A search over crystals of space group I-4m2 that contain tellurium for a target Debye temperature

Here is the question. Which of these 11 crystals of space group I-4m2 that contain tellurium has a Debye temperature of 176.61 K, within 4.00 K? We calculate the Debye temperature one candidate at a time, with PET-MAD-S 1.6 in UPET 0.3.1. For each candidate, the mean atomic mass is already known. Here it is:

```
candidate    mean atomic mass (u)
Mg3Hg2Te5                  111.21
ZnCd2Te3                   112.17
MgHg4Te3Se2                136.74
Cd5TeSe4                   100.55
Mg5TeSe4                    56.50
ZnHg2Te3                   141.56
MgCd4Te3Se2                101.47
MgZn4Te3Se2                 82.66
Mg5TeS4                     37.74
MgZn4Te5                    92.38
Zn3Te2Se                    88.39
```

Earlier results for crystals of space group I-4m2 that contain tellurium show a trend. Those with a higher mean atomic mass mostly have a lower Debye temperature. We use this to guide the choice.

1. The first candidate is ZnHg2Te3. Its Debye temperature comes out at 153.94 K.
2. The result is too low, so the next mean atomic mass should be lower. MgHg4Te3Se2 has 136.74 u. It gives 143.45 K.
3. The rule of thumb fails for MgHg4Te3Se2. Its result is further from the target. The mean atomic mass is only part of the picture. We fell short. So we pick ZnCd2Te3, which has a lower mean atomic mass of 112.17 u. The result is 176.62 K.

That does it. ZnCd2Te3 gives 176.62 K, which counts as 176.61 K. We needed three runs.